The 13 candidates are crystals that contain gallium, and the aim is a band gap of 0.6 eV within 0.1 eV. Calculations use LDA in VASP 6.6.1, one candidate per run. Known mean nearest-neighbour distance of the candidates, from previous calculations:

| candidate | structure | mean nearest-neighbour distance (Å) |
|---|---|---|
| Ga6SbAs3N2 | P3m1 | 2.20 |
| GaAlN2 | R-3m | 2.04 |
| Lu2GaP3 | P-6m2 | 2.65 |
| GaInN2 | Pmn2_1 | 1.97 |
| GaInTe3 | Cmc2_1 | 2.66 |
| GaSi | I-4m2 | 2.56 |
| GaGeSbS4 | I-4m2 | 2.53 |
| Ga2Ge2O5 | P-3m1 | 2.10 |
| Y3Ga3In2 | P-6m2 | 3.02 |
| Ga2CdTe4 | I-4 | 2.64 |
| GaBSbAs | P3m1 | 2.24 |
| AlGaO3 | R3c | 1.87 |
| Al2GaInS6 | R3 | 2.38 |

The choice was guided by earlier results for crystals that contain gallium: where the mean nearest-neighbour distance is larger, the band gap is mostly smaller.

Y3Ga3In2 is calculated first. Its band gap comes out as 0.0 eV. The value lies below the target. A smaller mean nearest-neighbour distance is therefore sought, and GaInTe3, at 2.66 Å, gives 0.3 eV. Linear estimate: a mean nearest-neighbour distance of about 2.30 Å. Nearest remaining candidate: GaBSbAs, at 2.24 Å. Result: 0.0 eV. For GaBSbAs, the result went the wrong way, contrary to expectation from the mean nearest-neighbour distance. Other factors evidently play a part. The search is continued. Since the last value falls short of the target, a candidate with a smaller mean nearest-neighbour distance is chosen. Ga2Ge2O5 (2.10 Å) gives 0.5 eV. This crystal is the one sought, and the search ends.